# Adjusting the pressure until Ge2Sn2TeSe3 (P4/mmm) has the required mean nearest-neighbour distance

The question is which pressure gives Ge2Sn2TeSe3 (P4/mmm) a mean nearest-neighbour distance of 2.925 Å, to within 0.002 Å. I answered it with PET-OMAD-S calculations in UPET. Runs are only available at 0, 0.5, 1 and 2 GPa.

First run at 1 GPa, result 2.904 Å. So far the result is too low. Because pressure usually brings the atoms closer together, the setting moves to 0 GPa, which gives 2.924 Å. That is within the tolerance, so the search stops here.